For CdCO3 (R-3c), the lattice parameter a should reach 4.9420 Å, within 0.0020 Å. The task is to find the pressure at which this happens. Each run is a PET-OMAD-S calculation in UPET. The set of possible settings is 0, 3, 6 and 12 GPa, and no others can be run.

I started at 0 GPa. This gives 4.9585 Å.

So far the result is too high. Since pressure usually shortens the lattice parameters, the next setting should be 3 GPa. The run with 3 GPa gives 4.9407 Å.

This is within the tolerance. The search is complete.